Find which of 13 crystals that contain nickel has a volume per atom within 0.100 Å³ of 11.970 Å³. Each candidate is calculated in turn, using PBEsol in GPAW 26.7.0.

For every candidate the mean atomic mass is known in advance:

| candidate | mean atomic mass (u) |
|---|---|
| NiPtGe (I-4m2) | 109 |
| Ta3NbNi8 (P3m1) | 92 |
| CoNiMo2Si2 (R-3m) | 61 |
| LiNi2Sn (Heusler) | 61 |
| NiCu2Sn (P-6m2) | 76 |
| GaNi (CsCl type) | 64 |
| In2Co2NiAu (P3m1) | 101 |
| TaNiGe2 (I4/mmm) | 96 |
| MnAl4Co2Ni (Cmmm) | 42 |
| Ni2Mo (Immm) | 71 |
| Ti5Ni3 (P4/mmm) | 52 |
| Co3Ni2Ru (Pmmm) | 66 |
| NiRuGe2 (P2_1) | 76 |

Among crystals that contain nickel, a higher mean atomic mass has mostly gone with a larger volume per atom in earlier results, and we use this to choose. Starting with In2Co2NiAu, the calculated volume per atom is 14.345 Å³. Too high. We therefore take Co3Ni2Ru, whose mean atomic mass is lower (66 u), and obtain 10.998 Å³. Below target, so the next candidate has a higher mean atomic mass. This is NiCu2Sn, at 76 u, giving 15.456 Å³. From the last two results, a straight line places the target at about 68 u in mean atomic mass. We take Ni2Mo (71 u) and obtain 11.893 Å³. That matches the target within the tolerance, and the search is complete after four runs.